The aim is the biaxial strain in the (010) plane at which the density of NiGe (Pnma) comes to 7.89 g/cm³, within 0.01 g/cm³. The runs use MACE-MPA-0 in MACE. No setting other than -0.8, 0, +0.8 and +1.6 % can be run.

At 0 %, the first run yields 7.95 g/cm³.
The current value is too high, and stretching a crystal usually lowers its density. This points to +1.6 % as the next setting. It gives 7.89 g/cm³.
The value falls within the tolerance, and no further runs are needed.